At which thickness of a film with (110) faces does the band gap of Li4HN (I4_1/a) come to 2.05 eV, within 0.04 eV? Calculations with LAK in VASP 6.6.1 are used to answer this. The crystal structures had been relaxed with r2SCAN before these calculations. Only the settings 3.4, 5.1, 6.8 and 8.5 Å were available for the runs.

At 5.1 Å, the first run yields 1.74 eV. Since the value is below the target and a single run gives no direction, a second run follows at 8.5 Å, giving 2.03 eV. With this value inside the tolerance, the search stops after two runs.